For GaP (zinc blende), the pressure is sought at which the mean nearest-neighbour distance equals 2.338 Å to within 0.003 Å. The calculations use PBEsol in Quantum ESPRESSO 7.5. Calculations are possible at 0, 2, 4 and 8 GPa and at no other settings.

Starting at 0 GPa, the result is 2.355 Å. As pressure usually brings the atoms closer together, and the present result is too high, the setting 2 GPa lies on the appropriate side. Its run gives 2.337 Å. This is within the tolerance, and the search ends here. An interpolation between the runs places the exact target of 2.338 Å at about 1.89 GPa.